## Locating a crystal of a given effective electron mass among crystals that contain indium

The target is an effective electron mass of 0.917 mₑ, within 0.020 mₑ, among 12 crystals that contain indium. We evaluate the candidates singly with PBE in SIESTA.

The table below lists the minimum direct gap of every candidate from earlier calculations.

```
candidate,structure,minimum direct gap (eV)
Al3Ga3In2N8,Cm,1.291
NaInO2,P6_3/mmc,0.900
LiInTl2Cl6,P-3m1,3.491
InTlS2,R-3m,0.996
Sc2GaInO6,P-3m1,1.922
InTl2AuCl6,P-3m1,2.182
InF3,R-3c,3.781
Al2Ga3InN6,Cm,1.718
ScAl2In3N6,Cm,1.270
ScIn2N3,P-3m1,0.907
YInN2,P4/nmm,0.776
RbInTe2,I4/mcm,1.241
```

Earlier results for crystals that contain indium show that those with a larger minimum direct gap mostly have a larger effective electron mass. This guides the choice of candidates. The first candidate is Al2Ga3InN6, and its effective electron mass comes out as 0.186 mₑ. Too low. The next candidate, LiInTl2Cl6, has a larger minimum direct gap (3.491 eV) and yields 0.916 mₑ. With this result the search finds its crystal and stops after two runs.